# Finding the biaxial strain in the (001) plane that gives GePbSeS (Pm) a chosen strain normal to the plane

We want the biaxial strain in the (001) plane that brings the strain normal to the plane of GePbSeS (Pm) to -0.6 %. A deviation of up to 0.1 % is accepted. The runs use rev-vdW-DF2, in VASP. We can only run the calculations at -2.4, -1.2, +1.2 and +2.4 %.

Run one, at -2.4 %, returns 1.1 %.

The result so far is too high. Physics gives a guide here: a crystal that is stretched in a plane usually gets thinner across it. Following it, we choose -1.2 % and obtain 0.6 %.

From the last two runs, a linear estimate gives roughly +1.7 %. The closest setting we can use is +1.2 %. There the value is -0.6 %.

This meets the target of -0.6 %. We stop here.